Searching crystals of space group I-4m2 that contain phosphorus for a wanted band gap

Among 9 crystals of space group I-4m2 that contain phosphorus, we want one whose band gap is 0.984 eV, within 0.050 eV. The band gap comes from HSE06 calculations in VASP 6.6.1, one crystal at a time.

Here is the mean nearest-neighbour distance for each candidate, taken from earlier calculations.

| candidate | mean nearest-neighbour distance (Å) |
|---|---|
| In3AsP2 | 2.575 |
| Al3As2P | 2.419 |
| Al2In3P5 | 2.463 |
| GaInAsP | 2.470 |
| In3As2P | 2.604 |
| Al4GaAs3P2 | 2.414 |
| Ga3As2P | 2.418 |
| Al2InP3 | 2.404 |
| Ga2In3P5 | 2.466 |

This rule holds for crystals of space group I-4m2 that contain phosphorus in earlier results: if the mean nearest-neighbour distance is larger, the band gap is mostly smaller. It guides the search.

The search begins with Al3As2P, which gives 2.129 eV. This is too high. So we pick a crystal with a larger mean nearest-neighbour distance: In3AsP2, with 2.575 Å. It gives 1.015 eV. The search ends here, after two runs. This is the crystal we looked for.